**Finding the thickness of a film with (110) faces that gives Sr2SeS (P4/mmm) a chosen band gap**

The question is at which thickness of a film with (110) faces the band gap of Sr2SeS (P4/mmm) reaches 3.423 eV. A tolerance of 0.010 eV is allowed. Calculations with HSE06@PBE in GPAW 26.7.0 answer it. The geometry of each crystal was first relaxed with r2SCAN. The search is limited to the settings 6.2, 9.3, 12.4 and 15.5 Å.

A run at 15.5 Å comes first. It returns 3.390 eV. An extreme setting was tried first. The value there is too low. Only one direction is left open. Setting 12.4 Å is run next. It yields 3.429 eV. This matches the target of 3.423 eV within the tolerance. The search ends after two runs.